The task: find the biaxial strain in the (001) plane at which Sr2CaF6 (Immm) has a minimum direct gap of 6.90 eV, within 0.01 eV. We use PBEsol in the unnamed plane-wave code for each run. Pick from 0, +1.2, +2.4 and +3.6 %. Those are the only settings we can run.

The first run, at 0 %, gives 7.03 eV.

The first run sat at one end of the settings, and the value was too high. There is nowhere to go but the other way. So the next run uses +2.4 %, which gives 6.90 eV.

That is within the tolerance, so the search stops here.